## The density of crystals that contain bromine: a search for a wanted value

The task is to find, among 10 crystals that contain bromine, a crystal with a density of 3.40 g/cm³, within 0.20 g/cm³. We calculate the density for one candidate after another, with PBE in VASP. The table below lists the mean atomic mass of each candidate, which is already known.

| candidate | mean atomic mass (u) |
|---|---|
| Si4Br3 (P-3m1) | 50.29 |
| Sr3Br (P4/mmm) | 85.69 |
| CsPb2Br5 (I4/mcm) | 118.35 |
| ReBr2 (P4/nmm) | 115.34 |
| NaTiBr3 (cubic perovskite) | 62.11 |
| CoCuBr3 (cubic perovskite) | 72.44 |
| HfBr (zinc blende) | 129.20 |
| LuNb2Br3 (P6/mmm) | 100.08 |
| Re2Br (antifluorite) | 150.77 |
| RbHoBr4 (P4/mmm) | 95.00 |

Earlier results for crystals that contain bromine show that those with a higher mean atomic mass mostly have a higher density. We use this to guide the choice of candidates.

1. The first candidate is Si4Br3, and its density comes out as 2.53 g/cm³.
2. This is too low, so we turn to a crystal with a higher mean atomic mass: NaTiBr3, whose mean atomic mass is 62.11 u. It gives 3.46 g/cm³.

This crystal is the one we were looking for, so the search ends here.